Question: at which biaxial strain in the (001) plane does the mean nearest-neighbour distance of HgPBr (Cm) come to 2.3975 Å, within 0.0010 Å? I answer it with PBE+D3(BJ) calculations in VASP 6.6.1. The available settings are -1.5, -0.75, 0, +0.75 and +1.5 %, and nothing in between.

First run, at 0 %: 2.3872 Å. So far the result is too low. I know that stretching a crystal usually moves its atoms apart. That points to +0.75 %, and there I got 2.3921 Å. A linear estimate gives about +1.58 %. I take +1.5 %, the nearest setting, and get 2.3973 Å. That is within the tolerance, so I stop here.

The table lists every run so far, in the order of execution.

| strain (%) | mean nearest-neighbour distance (Å) |
|---|---|
| 0 | 2.3872 |
| 0.75 | 2.3921 |
| 1.5 | 2.3973 |